**Strain along [001] under uniaxial stress needed to reach a target uniaxial stress for Si8GeC7 (Pm)**

For Si8GeC7 (Pm), runs with PET-OMAD-S in UPET search for the strain along [001] under uniaxial stress that brings the uniaxial stress to 9.2 GPa, within 0.9 GPa. Sampling is restricted to -2.4, -1.2, +1.2 and +2.4 %, with nothing in between.

A first calculation at -2.4 % returns -9.6 GPa. So far the result is too low. Because more stretching needs more tensile stress, the search turns to -1.2 %. The run there gives -4.6 GPa. A straight line through the last two runs reaches the target at about +2.1 %. The nearest available setting, +2.4 %, gives 8.8 GPa. This falls within the tolerance, so the search for 9.2 GPa ends with three runs.